## Which strain along [1-100] under uniaxial stress gives BiFeO3 (R3c) the wanted volume per atom

Target: a volume per atom of 12.803 Å³, within 0.005 Å³, for BiFeO3 (R3c). Setting varied: strain along [1-100] under uniaxial stress. Method: CHGNet 0.3.0 in the chgnet package. Only the settings -3, -2, -1 and 0 % can be computed.

A first calculation at -2 % returns 12.766 Å³. So far the result is too low. Because stretching a crystal usually gives it more volume, the search moves to 0 %. The result there is 12.835 Å³. The linear estimate from the last two runs is about -0.9 %. The closest setting available is -1 %, which gives 12.801 Å³. The result lies close enough to 12.803 Å³, within the tolerance, and the search is complete.